Hunting through crystals of space group P3m1 for a target volume per atom

I had 14 crystals of space group P3m1 and wanted one with a volume per atom of 26.792 Å³, give or take 0.700 Å³. Using r2SCAN in VASP, I calculated the volume per atom for one candidate after another.

The table gives the mean atomic mass of each candidate, which I knew beforehand:

| candidate | mean atomic mass (u) |
|---|---|
| YScO3 | 36.4 |
| MgAl2GeC | 32.6 |
| In3Sb2N | 100.3 |
| Al5BAs6 | 49.6 |
| Cd4Hg2Se5S | 106.5 |
| Cd4Hg2TeSe5 | 114.4 |
| Zn2CdHgS4 | 71.5 |
| GaSb3N4 | 61.4 |
| ZnCuTe2 | 96.0 |
| Cd3HgTe2S2 | 107.1 |
| Cu2TeS | 71.7 |
| Al2BP3 | 26.3 |
| TaSi2B | 62.0 |
| TiWSiC3 | 49.3 |

Earlier results offer a useful hint for crystals of space group P3m1. Those with a higher mean atomic mass mostly also have a larger volume per atom, so I chose with that in mind. I began with TiWSiC3 and got 12.125 Å³. Falling short of the target, I turned to a crystal with a higher mean atomic mass, Cd3HgTe2S2 at 107.1 u. It gives 30.255 Å³. The linear estimate from the last two results is a mean atomic mass of about 96.1 u. ZnCuTe2, with 96.0 u, is nearest among those left and gives 26.662 Å³. With this, the search is over: this crystal is the one I was after.